This section searches 9 crystals of space group I-4 for one whose effective hole mass equals 2.162 mₑ, allowing a deviation of 0.060 mₑ. Each candidate is calculated separately in GPAW with LDA. The band gap of each candidate is known from earlier calculations and is listed in the following table.

| candidate | band gap (eV) |
|---|---|
| ZnGa2Se4 | 1.43 |
| ZnGa2S4 | 2.28 |
| LiAl2AgS4 | 2.73 |
| Ga2HgSe4 | 0.90 |
| AlGaAg2Te4 | 0.66 |
| ZnGa2Te4 | 0.84 |
| WMoPb2O8 | 2.60 |
| LiGa2CuTe4 | 0.92 |
| BaW2PbO8 | 3.52 |

Among crystals of space group I-4, a larger band gap has generally been found to accompany a larger effective hole mass in earlier results. The selection of candidates is guided accordingly.

The calculation for WMoPb2O8, taken first, gives 1.271 mₑ. This value is too low, so a crystal with a larger band gap is considered next: BaW2PbO8, whose band gap is 3.52 eV. It gives 2.189 mₑ. With this result, the crystal sought has been found, the target of 2.162 mₑ having been met after two runs.